# Matching a wanted static permittivity across crystals of space group P4/mmm

Which of 14 crystals of space group P4/mmm has a static permittivity of 35.24, within 0.80? The static permittivity is calculated with PBE in VASP 6.6.1, one candidate at a time.

The band gap of every candidate is already known from earlier calculations. The table lists these values.

| candidate | band gap (eV) |
|---|---|
| Ca6AsPCl6 | 1.83 |
| RbKH2 | 2.85 |
| BaCaF4 | 6.25 |
| K2PtCl4 | 1.81 |
| Ca6BiPCl6 | 1.70 |
| CsKCl2 | 4.58 |
| NaAgCl2 | 1.36 |
| MgZnO2 | 1.43 |
| Ba2InAgO4 | 1.20 |
| GaAlN2 | 0.96 |
| KTlCl2 | 2.88 |
| BaCdF4 | 3.80 |
| BaSrTe2 | 1.69 |
| Ca6SbPCl6 | 1.76 |

For crystals of space group P4/mmm, earlier results link band gap and static permittivity: where the band gap is larger, the static permittivity is mostly lower. This trend guides the choice.

The first candidate is KTlCl2, with a static permittivity of 14.63. This is too low, so the next candidate has a smaller band gap: GaAlN2, at 0.96 eV. It gives 35.31. This is the crystal sought. It was found after two runs.